Adjustment of strain along [010] under uniaxial stress toward a set minimum direct gap for AlGa3O6 (Cm)

The minimum direct gap of AlGa3O6 (Cm) was to be brought to 4.855 eV, within 0.007 eV, by choosing the strain along [010] under uniaxial stress. Each run used GLLB-SC in GPAW. The geometries came from an earlier relaxation with PBE. Runs were possible only at -1.6, -0.8, 0, +0.8 and +1.6 %.

Run 1 was made at +0.8 % and gave 4.759 eV. One run below the target left the direction open, so the next was made at 0 %. It gave 4.798 eV. A straight line through the two latest runs gave about −1.17 % for the target, so the next run was at −0.8 %, the closest available. It gave 4.835 eV. A straight line through the last two runs reached the target at about −1.23 %. The nearest available setting, −1.6 %, gave 4.869 eV. Results for the neighbouring settings −1.6 % and −0.8 % fell on either side of 4.855 eV, both outside the tolerance, so no setting was found. Interpolating linearly gave about −1.27 %. The closest run was −1.6 %, with 4.869 eV.

Below is the full sequence of runs, given in the order they were performed.

\begin{tabular}{lr}
\hline
strain (\%) & minimum direct gap (eV) \\
\hline
0.8 & 4.759 \\
0 & 4.798 \\
-0.8 & 4.835 \\
-1.6 & 4.869 \\
\hline
\end{tabular}